## Search for the biaxial strain in its plane at which Ge2PBr (single layer) reaches a target electron affinity

Runs with PBEsol in GPAW determine at which biaxial strain in its plane the electron affinity of Ge2PBr (single layer) comes to 4.392 eV, within 0.010 eV. No settings other than -2, -1, 0, +1 and +2 % are available for runs.

First run at -2 %: 4.237 eV. Because the first run, at the end of the range, already came out too low, the search moves to the remaining side and continues with 0 %: 4.260 eV.

Right direction, too short a step. The next run, at +2 %, gives 4.505 eV. A linear estimate through the last two results gives about +1.1 %. Nearest available is +1 %: 4.387 eV. That is close enough to the target, so the search stops here.

The runs, in the order in which they were carried out, are as follows.

| strain (%) | electron affinity (eV) |
|---|---|
| -2 | 4.237 |
| 0 | 4.260 |
| 2 | 4.505 |
| 1 | 4.387 |